## Locating the biaxial strain in the (100) plane at which Ga3AsN2 (I-4m2) attains a prescribed volume per atom

This section follows a search for the biaxial strain in the (100) plane that gives Ga3AsN2 (I-4m2) a volume per atom of 14.14 Å³, within 0.03 Å³, the volume per atom being calculated with PET-OMAD-S in UPET 0.3.1. The search is confined to the settings -4.5, -3, -1.5 and 0 %, since these are the only ones at which a run can be made.

Starting at -4.5 %, one obtains 13.87 Å³.

It is known that stretching a crystal usually gives it more volume. With the current value too low, this fixes the side on which the search must continue, and the run with -1.5 % returned 14.35 Å³.

On a linear estimate based on the last two runs the target lies at roughly -2.8 %. Of the settings available, -3 % comes closest, and there the result is 14.12 Å³.

That is close enough to 14.14 Å³, so no further run is needed.